The question considered here is the biaxial strain in the (001) plane at which ZrTa2Mo3C6 (P2/m) attains a volume per atom of 11.047 Å³, with a tolerance of 0.020 Å³. Calculations with PBEsol, carried out in VASP, are used to answer it. Calculations are available only at 0, +0.8, +1.6 and +2.4 %.

Starting at 0 %, the calculation gives 10.828 Å³. Stretching a crystal usually gives it more volume, as is known. As the value so far is too low, the search continues with +0.8 %, which produces 10.934 Å³. A straight line through the two most recent results suggests the target near +1.65 %. The closest available setting is at +1.6 %, and there the value is 11.038 Å³. With this result inside the tolerance, the search is complete after three runs.